Selecting among crystals that contain lanthanum by density

We screened 11 crystals that contain lanthanum for a density of 3.5 g/cm³, within 0.1 g/cm³, by calculating one candidate at a time with PBE in VASP. The table below gives the known mean atomic mass of each candidate.

```
candidate    structure  mean atomic mass (u)
La3N          P6_3/mmc                 107.7
NaLaMnMoO6         P-1                  40.9
LaF5            P4/mmm                  39.0
La2SiF          P4/nmm                  81.2
LaAgSb2         P4/nmm                 122.6
La3N2           P4/mmm                  88.9
LaTaTl3         P4/mmm                 186.6
LaNbO           P4/nmm                  82.6
LaBr3       Cu3Au type                  94.7
CaLa2Cd3        P6/mmm                 109.2
LaTe4              R3m                 129.9
```

Among crystals that contain lanthanum, a higher mean atomic mass had mostly gone with a higher density in earlier results, and this was used to select the next candidate.

For CaLa2Cd3, calculated first, the density came out as 5.4 g/cm³.

Since the value exceeded the target, the next candidate was chosen with a lower mean atomic mass. The calculation for La2SiF (81.2 u) yielded 4.3 g/cm³.

This result was too high, so a crystal with a lower mean atomic mass was taken next: NaLaMnMoO6, with 40.9 u, gave 5.6 g/cm³.

The calculation for NaLaMnMoO6 departed from the rule of thumb and moved the result away from the target, showing that more than the mean atomic mass mattered. We continued the search. To lower the result, we selected LaF5, whose mean atomic mass of 39.0 u was lower, and obtained 3.5 g/cm³.

This value fell within the tolerance, so the crystal was accepted and the search was concluded.